The aim is to find the share of Sr replaced by Pb at which the lattice parameter a of Sr3MgNb2O9 (P-3m1) reaches 5.728 Å, within 0.002 Å. Calculations with PBE in VASP are used to answer this. Calculations are available only at 0, 33.3, 66.7 and 100 %, so the question can be answered only for these settings.

A first calculation is made at 100 % and gives 5.745 Å. Because the opening run at the extreme end of the range already produced a value above the target, the search could move in one direction only. At 33.3 % the result was 5.721 Å.

According to a linear estimate from the last two runs, the target lies at about 53 %. A run at the nearest available setting, 66.7 %, gives 5.728 Å. Since the target of 5.728 Å is met within the tolerance, the search stops here.